# Biaxial strain in the (001) plane required for a target in-plane stress in IrMoO5 (Amm2)

For IrMoO5 (Amm2), runs with MACE-MPA-0 in MACE were used to locate the biaxial strain in the (001) plane that gives an in-plane stress of −4.969 GPa ± 1.000 GPa. The search is restricted to the computed settings, namely -2.4, -1.2, +1.2 and +2.4 %.

At +2.4 %, the initial calculation yields 8.686 GPa. As more stretching needs more tensile stress, and the value obtained so far was too high, the search continued with +1.2 %. The result was 4.609 GPa.

A linear estimate from the last two results places the target near −1.6 %. The closest setting, −1.2 %, gives −5.143 GPa. With this result the target of −4.969 GPa is met within the tolerance, and the search ends.